# Setting the uniaxial stress of W4SeS7 (Pm) by strain along [010] under uniaxial stress

Using GPAW 26.7.0 at the PBE+D3(BJ) level, we searched for the strain along [010] under uniaxial stress giving W4SeS7 (Pm) a uniaxial stress of −1.3 GPa, within 0.2 GPa. We can carry out calculations at -1, -0.5, +0.5 and +1 %, and at no other settings.

The run at −1 % comes out at −2.5 GPa.

The current value is too low. As more stretching needs more tensile stress, −0.5 % is the sensible next step, and it gives −1.2 GPa.

That meets the tolerance, and the search finishes after two runs.